**Selecting from sheets that contain tin by minimum direct gap**

The aim is to find which of 10 sheets that contain tin has a minimum direct gap of 1.146 eV, within 0.020 eV. The minimum direct gap is calculated for one candidate at a time with PBE+D3(BJ) in VASP 6.6.1. Earlier calculations give the mean nearest-neighbour distance for every candidate, as shown in the following table.

| candidate | form | mean nearest-neighbour distance (Å) |
|---|---|---|
| ZnSnSe2 | parallel, Se over a hollow | 2.5653 |
| HgSnTeSe | single layer | 2.7855 |
| HfSnSe4 | single layer | 2.6907 |
| GeSnS4 | single layer | 2.4606 |
| MgSnO2 | single layer | 2.0578 |
| Sn5SeS9 | single layer | 2.5880 |
| Pt3SnSe6S2 | single layer | 2.4799 |
| Sn5Se7S3 | single layer | 2.6594 |
| ZrSnSe3S | 2 layers | 2.6213 |
| PtSnSe3S | single layer | 2.5020 |

The candidates are sheets that contain tin. For such sheets that contain tin, earlier results link a larger mean nearest-neighbour distance with a smaller minimum direct gap in most cases. The choice relies on this link. MgSnO2 is calculated first and gives 3.132 eV. The result is too high, so the next candidate has a larger mean nearest-neighbour distance: Sn5SeS9, at 2.5880 Å. It gives 1.150 eV. This is within the tolerance. The search ends after two runs with this crystal.